For ZnCdTe2 (I-42d), the minimum direct gap depends on the thickness of a film with (110) faces. This search finds the thickness of a film with (110) faces that gives a minimum direct gap of 2.505 eV, within 0.009 eV. The calculations are done with HSE06 in VASP. Before these calculations, the structures had been relaxed with PBEsol. Only the settings 4.4, 6.7, 8.9 and 11.1 Å are available for runs.

The starting setting is 8.9 Å. The calculated value there is 2.478 eV. The target is higher than this result. A second point is needed to find the direction. At 11.1 Å, the value is 2.362 eV. The value moved further from the target. The setting is changed in the other direction, to 6.7 Å. There the value is 2.500 eV. The result matches the target of 2.505 eV within the tolerance. No further runs are needed.